Using FLEUR with LDA, we search for the pressure at which MgZnSnO4 (Imma) has a minimum direct gap of 1.53 eV, to within 0.01 eV. Before these calculations, all structures had been relaxed with PBEsol. Runs can be done at 0, 1.5, 3 and 6 GPa, but not at any setting in between or beyond.

The search begins at 6 GPa, with a result of 1.59 eV. The value from the first run, taken at one end of the settings, is too high. Settings on one side are all that is left to try. Next comes 1.5 GPa, giving 1.49 eV.

A linear estimate from the last two runs points to about 3.3 GPa. We use 3 GPa, the nearest setting we can run, and obtain 1.53 eV. That meets the target of 1.53 eV. The search is complete after three runs.